Finding the biaxial strain in its plane that gives MnBiSbTe4 (single layer) the wanted ionisation energy

This entry searches for the biaxial strain in its plane at which the ionisation energy of MnBiSbTe4 (single layer) is 4.74 eV, allowing 0.01 eV. PBE calculations in GPAW supply the values. The calculations can be set up at 0, +1.2, +2.4 and +3.6 %, and at no other settings.

At 0 % the result is 4.57 eV. The starting point was the extreme setting, and the value it produced was too low. Because no setting lies further out, the remaining candidates are all on one side. Running +1.2 % gives 4.66 eV. Linearly, the last two runs point to about +2.3 %. The run at +2.4 %, as close as the settings allow, gives 4.75 eV. With this result inside the tolerance, the search is complete after three runs.